Which of the crystals of space group P3m1 that contain selenium comes closest to the wanted band gap

The question here is which of 10 crystals of space group P3m1 that contain selenium has a band gap of 1.4 eV, within 0.1 eV, where the band gap is calculated with GLLB-SC in GPAW 26.7.0 one candidate at a time. These calculations start from structures that had already been relaxed with PBE.

Below, each candidate is shown with its mean atomic mass, known beforehand.

| candidate | mean atomic mass (u) |
|---|---|
| Mg8SeS7 | 31.1 |
| MgZnSeS | 50.2 |
| ZnCdSe2 | 83.9 |
| Zn2Be2SeS3 | 40.5 |
| SnPb2SeS2 | 112.7 |
| Cd3HgSeS3 | 89.1 |
| MgZn2SeS2 | 49.7 |
| MgHg2SeS2 | 94.8 |
| Sr3SiSe | 74.0 |
| MgCd2SeS2 | 65.4 |

For crystals of space group P3m1 that contain selenium, earlier results suggest that the mean atomic mass and the band gap mostly move in opposite directions, so those with a higher mean atomic mass tend to have a smaller band gap. This guides the choice. The search begins with Zn2Be2SeS3, at 3.4 eV. That is too high, so a crystal with a higher mean atomic mass is next: ZnCdSe2, whose mean atomic mass is 83.9 u. It gives 1.4 eV. Since the result agrees with the target value, 1.4 eV, within the tolerance, this is the crystal we wanted.